# Searching crystals of space group Pmma for a wanted entropy at 298 K

Which of 11 crystals of space group Pmma has an entropy at 298 K of 36.70 J/(K·mol of atoms), within 0.30 J/(K·mol of atoms)? I calculated the entropy at 298 K for one candidate at a time, using PET-OMAD-S in UPET. The table gives the known mean atomic mass of each candidate.

| candidate | mean atomic mass (u) |
|---|---|
| ScTi | 46 |
| VPt | 123 |
| IrMo | 144 |
| PtMo | 146 |
| PtRe | 191 |
| PtW | 189 |
| MgCd | 68 |
| OsRe | 188 |
| SiGe | 50 |
| TaPt | 188 |
| IrW | 188 |

In earlier results for crystals of space group Pmma, the entropy at 298 K was mostly higher where the mean atomic mass was higher. I took this as the guide for the search. The search begins with SiGe, whose entropy at 298 K is 26.32 J/(K·mol of atoms). The result is below the target, so I took PtRe, with a higher mean atomic mass of 191 u. It gives 36.61 J/(K·mol of atoms). This is the crystal in question. The search is finished after two runs.